The task: find the biaxial strain in the (10-10) plane at which GaInN2 (P3m1) has a density of 6.77 g/cm³, to within 0.01 g/cm³. We compute with LDA in GPAW. Runs are possible at -1, 0, +1 and +2 %, and at no other setting.

The search begins at +1 %, which gives 6.62 g/cm³.

We know that stretching a crystal usually lowers its density. With the current value too low, this points to -1 %, which yields 6.77 g/cm³.

The result meets the target 6.77 g/cm³ within the tolerance, and we stop here after two runs.